We searched for the pressure that brought the lattice parameter a of BeCdSi2P4 (I-4) to 5.1388 Å, within 0.0100 Å, using PBE calculations performed with VASP. The grid of settings comprised 0, 4, 8, 12 and 16 GPa only.

Starting at 0 GPa, we obtained 5.3960 Å. The value obtained so far was too high. Since pressure usually shortens the lattice parameters, the next run used 4 GPa, which gave 5.3158 Å. From the last two points, a linear estimate put the target at roughly 12.8 GPa. The closest setting, 12 GPa, was used next and gave 5.1906 Å. According to a linear estimate based on the last two runs, the target lay at about 15.3 GPa. The next run was therefore made at 16 GPa, giving 5.1395 Å. This lay close enough to the target of 5.1388 Å, and the search stopped after four runs.